The density of La (bcc) is to be brought to 6.847 g/cm³, within 0.040 g/cm³. The required pressure is found by runs with SCAN, done in GPAW. Available settings: 0, 1, 2 and 4 GPa. No other settings can be run.

First, 2 GPa is tried. It gives 6.460 g/cm³. The present value is too low. The side to search is set by a known relation: pressure raises the density. Accordingly 4 GPa is used. It yields 6.840 g/cm³. With this, the tolerance is met after two runs. No further runs are made.